**Tuning the mean nearest-neighbour distance of CsKMgSe2 (P-4m2) by pressure**

For CsKMgSe2 (P-4m2), the pressure that gives a mean nearest-neighbour distance of 2.9404 Å, within 0.0090 Å, is sought with SevenNet-0+D3(BJ) calculations in SevenNet. Runs can be made at 0, 1.5, 3 and 4.5 GPa and at no other settings.

Starting at 0 GPa gives 3.0095 Å. The value so far is too high. Since pressure usually brings the atoms closer together, the next run uses 3 GPa, which gives 2.9133 Å. A linear estimate from the last two runs puts the target near 2.2 GPa. The closest setting, 1.5 GPa, yields 2.9572 Å. The target of 2.9404 Å lies between the results for 1.5 GPa and 3 GPa, the two neighbouring settings, and is matched by neither within tolerance, so no setting is found. 1.5 GPa is closest, with 2.9572 Å. A linear estimate between them gives about 2.1 GPa.